We look for a crystal among 9 crystals that contain gallium with a Debye temperature of 441.47 K. A deviation of up to 20.00 K is accepted. Each candidate is calculated separately with GPAW 26.7.0 at the LDA level.

We list the mean atomic mass of each candidate, which is already known.

```
candidate	structure	mean atomic mass (u)
GaBP2	P-4m2	36
GaIn3Sb4	P-43m	113
GaN	rock salt	42
GaTlAsP	R3m	95
AlGa2AsP2	I-4m2	51
GaTe	rock salt	99
Al2GaAs2P	I-4m2	51
GaP	wurtzite	50
Li3Ga	Fm-3m	23
```

Earlier results for crystals that contain gallium show a trend. Those with a higher mean atomic mass mostly have a lower Debye temperature. We use this to guide the choice.

The first candidate is GaTe. Its Debye temperature comes out as 221.79 K.

This is too low. So we pick a crystal with a lower mean atomic mass: Al2GaAs2P, at 51 u. It gives 400.40 K.

The last two results suggest, by a straight line, a mean atomic mass of about 40 u. Among those left, GaN is nearest with 42 u. It yields 775.29 K.

Drawing a straight line through the last two results gives a mean atomic mass of about 50 u. We pick GaP, whose mean atomic mass of 50 u is closest. It gives 431.21 K.

This crystal meets the target of 441.47 K within the tolerance. We stop here, after four runs.